This example asks at which pressure the band gap of GaInO3 (P6_3/mmc) equals 1.63 eV, to within 0.02 eV. We answer it by calculations in GPAW 26.7.0 with LDA. Calculations are available only at the following settings: 0, 3, 6 and 9 GPa.

A first run at 3 GPa yields 1.70 eV.

The result is too high, but one run says nothing about the direction. A second run at 9 GPa gives 1.90 eV.

If we draw a straight line through the last two results, it meets the target near 0.9 GPa. We run at 0 GPa, the closest setting available, and obtain 1.59 eV.

The search ends without a matching setting. Between 0 GPa and 3 GPa, which lie next to each other, the result passes through 1.63 eV, but neither of them comes within the tolerance. Of the two, 0 GPa is closer, with 1.59 eV. Interpolating linearly, the target would be reached at about 1.1 GPa.